### Crystals with the rock-salt structure screened for a target effective hole mass

Task: among 12 crystals with the rock-salt structure, find one with an effective hole mass of 0.61 mₑ ± 0.02 mₑ. Candidates are calculated one by one with GLLB-SC in GPAW. Prior to these calculations, all structures had been relaxed with PBEsol. The band gap of each candidate, taken from earlier calculations, is listed below.

| candidate | band gap (eV) |
|---|---|
| SrS | 4.865 |
| CaO | 7.286 |
| SrTe | 3.329 |
| CaS | 4.565 |
| SrSe | 4.290 |
| TlCl | 4.062 |
| BaSe | 3.965 |
| MgO | 8.275 |
| AgCl | 2.356 |
| BaO | 4.430 |
| BaTe | 3.131 |
| BaS | 4.426 |

In earlier results for crystals with the rock-salt structure, the effective hole mass is mostly larger where the band gap is larger. This was taken as a guide for the search among crystals with the rock-salt structure. The first candidate is SrSe. Its effective hole mass comes out as 0.52 mₑ. To raise the value, SrS is calculated (band gap 4.865 eV, larger): 0.64 mₑ. A straight line through the last two results puts the target at a band gap of about 4.721 eV. Of those left, CaS comes nearest (4.565 eV) and gives 0.60 mₑ. The crystal sought is therefore this one. No further candidates were examined.